The question was which of 12 crystals that contain aluminium has a formation energy of −1.71 eV/atom, to within 0.10 eV/atom. I calculated the formation energy for one candidate at a time with PBE in Quantum ESPRESSO.

We already have the mean atomic mass for all of them, as listed here.

```
candidate           mean atomic mass (u)
Al2In4P3N3 (Cm)                     54.0
La2AlRuO6 (C2/m)                    50.2
ZnAlGa3CdO8 (Cm)                    38.7
Al2B3Sb5 (C2)                       69.5
Al4GaSb5 (I-4)                      78.6
Al2Ga3In3P8 (P3m1)                  53.5
Al2B3P5 (R3m)                       24.1
TaAl2W (P3m1)                      104.7
Zr10Al3P3 (P-62m)                   67.9
YAlO3 (P6_3/mmc)                    32.8
YSc3Al2N6 (Cm)                      30.1
TiAlPtW (P4mm)                     113.4
```

Among crystals that contain aluminium, a higher mean atomic mass usually goes with a higher formation energy, at least in earlier results. That steered which candidates I picked.

I started with TiAlPtW, which came out at −0.45 eV/atom. Since the result is above the target, I picked Al4GaSb5, whose mean atomic mass is lower, at 78.6 u. It came out at −0.17 eV/atom. So Al4GaSb5 broke the rule of thumb by moving away from the target, and the mean atomic mass isn't all that matters. The search carries on from here. Being above the target, this pointed towards a lower mean atomic mass, so I took ZnAlGa3CdO8 next, with a mean atomic mass of 38.7 u, and got −1.76 eV/atom. So this is the crystal in question, and the search ended after three runs.